# Which of the crystals of space group Imm2 has the mean nearest-neighbour distance we are after?

Which of 9 crystals of space group Imm2 has a mean nearest-neighbour distance of 2.2681 Å, to within 0.0200 Å? We calculate the mean nearest-neighbour distance for one candidate at a time, using PBEsol in the unnamed plane-wave code. The mean atomic mass is already known for all the candidates. It is listed below.

| candidate | mean atomic mass (u) |
|---|---|
| Ga3SbAs2 | 80.13 |
| In3Sb2As | 110.48 |
| ZrTiNbN3 | 45.67 |
| Si7Ge3 | 41.45 |
| AlGaInSb3 | 96.13 |
| Zn3Te2Se | 88.39 |
| KYCrO3 | 38.00 |
| Al3Sb2P | 59.24 |
| In5SbAs2P2 | 90.77 |

For crystals of space group Imm2, earlier results suggest that the mean nearest-neighbour distance is mostly larger where the mean atomic mass is higher. This is our guide in choosing the next candidate.

We begin with In3Sb2As, which gives a mean nearest-neighbour distance of 2.7015 Å. That is too high, so we pick a crystal with a lower mean atomic mass: Al3Sb2P, whose mean atomic mass is 59.24 u. It gives 2.4729 Å. The result is above the target, so the next candidate should have a lower mean atomic mass. We choose KYCrO3, with 38.00 u, and get 2.0655 Å. If we draw a straight line through the last two results, the target falls at a mean atomic mass of roughly 48.56 u. The closest remaining candidate is ZrTiNbN3 (45.67 u), which gives 2.1568 Å. Let us take stock after four runs. The results and the rule we followed both point to mean atomic mass between 45.67 u and 59.24 u for the crystal we are looking for. Unfortunately, no untried candidate lies in that window, and so we stop. For the record, ZrTiNbN3 came closest, with 2.1568 Å.